# Finding the pressure at which K5AgTe3 (P-62m) reaches a target density

The density of K5AgTe3 (P-62m) should come to 3.165 g/cm³, within 0.030 g/cm³. Calculations in UPET with PET-MAD-S 1.6 show at which pressure this happens. Runs are possible only at 0, 0.5, 1 and 2 GPa.

We start at 0 GPa and get 2.890 g/cm³. The value so far is too low. Since pressure raises the density, the next run uses 1 GPa. It gives 3.168 g/cm³. The result is close enough to the target of 3.165 g/cm³. The search stops here.